Among 14 crystals of space group Fm-3m, a crystal with a formation energy of -3.05 eV/atom, within 0.09 eV/atom, was sought. Candidates were calculated one after another with SevenNet-0 in SevenNet 0.13.0.

Before the search, the mean nearest-neighbour distance of every candidate was available from earlier work, and these values were tabulated as follows.

```
candidate  mean nearest-neighbour distance (Å)
Ba2NaReO6                               2.1596
BaSrNb2O6                               2.2321
Cs2GaAgF6                               2.2519
Rb2TeBrF6                               2.4261
K2TeBrF6                                2.4163
HfSnPb2O6                               2.2370
Sr2TiSnO6                               2.1519
Ca2ZrTiO6                               2.1395
FeMo3                                   2.6920
K2CuPbBr6                               2.8993
K2CuPbI6                                3.1215
K2CuPbCl6                               2.7396
Sr2TaAlO6                               2.1083
Rb2SnI6                                 3.1964
```

Earlier results for crystals of space group Fm-3m showed that those with a larger mean nearest-neighbour distance mostly had a higher formation energy, and this guided the choice of candidates. The search began with K2CuPbCl6, which gave -1.33 eV/atom. Since the result was too high, the next candidate was chosen with a smaller mean nearest-neighbour distance. This was Sr2TaAlO6 (2.1083 Å), which gave -3.10 eV/atom. It was thus the crystal the search had aimed at, and no further candidates were examined.